### Matching a target volume per atom within a set of crystals of space group I4mm

Objective: one of 14 crystals of space group I4mm with a volume per atom of 20.543 Å³, to within 0.200 Å³. Method: HSE06 in the unnamed code, one candidate per run. Known values of mean atomic mass for all candidates are as follows.

```
candidate  mean atomic mass (u)
BaAl2AuGe                    92
GePb3O4                      95
Ti3TaGe2                     78
SrPdGe3                      82
SrAgGe3                      83
ZrTi3Ge2                     63
SrIrGe3                     100
SrAuGe3                     100
BaPb3O4                     103
HfTi3Ge2                     78
BaGa3Pt                     108
BaSr3Sb2O                    94
SrGa3Pt                      98
SrCuGe3                      74
```

Earlier results for crystals of space group I4mm show that a higher mean atomic mass mostly accompanies a larger volume per atom. This trend guides the choice of candidates. Starting with BaPb3O4, the volume per atom is 22.684 Å³. This is above the target, so the next candidate has a lower mean atomic mass: GePb3O4, with a mean atomic mass of 95 u. It gives 19.890 Å³. Linear estimate: mean atomic mass of about 97 u. Among the remaining candidates, SrGa3Pt (98 u) is nearest and yields 20.667 Å³. SrGa3Pt meets the target with 20.667 Å³ (target 20.543 Å³), after three runs.